Finding the thickness of a film with (11-20) faces that gives ZnGeN2 (R3m) a target ionisation energy

We want the ionisation energy of ZnGeN2 (R3m) to come to 5.982 eV, give or take 0.020 eV, and we look for the thickness of a film with (11-20) faces that does this. Each run is an HSE06 calculation in VASP 6.6.1. The crystal structures were relaxed beforehand with a different method, r2SCAN. Keep in mind that runs are possible only at 4.8, 6.4, 8 and 9.6 Å.

At 4.8 Å, the starting point, the result is 6.332 eV.

With the first run at one end of the range giving too high a value, the search can only continue toward the other end. The next step is 6.4 Å, which yields 6.289 eV.

We moved in the right direction, just not far enough. The next run, at 9.6 Å, gives 5.995 eV.

That is within the tolerance, and the search ends here.